**Finding the pressure that gives SnPbSeO2 (I4mm) a target mean nearest-neighbour distance**

The search looks for the pressure that brings the mean nearest-neighbour distance of SnPbSeO2 (I4mm) to 2.364 Å within 0.002 Å, using PBEsol calculations in VASP 6.6.1. Calculations can be run at 0, 3, 6 and 9 GPa and at no other settings.

Starting at 0 GPa, the result is 2.380 Å. It is known that pressure usually brings the atoms closer together. As the value so far is too high, 3 GPa is chosen next and yields 2.364 Å. This is within the tolerance, so the search ends.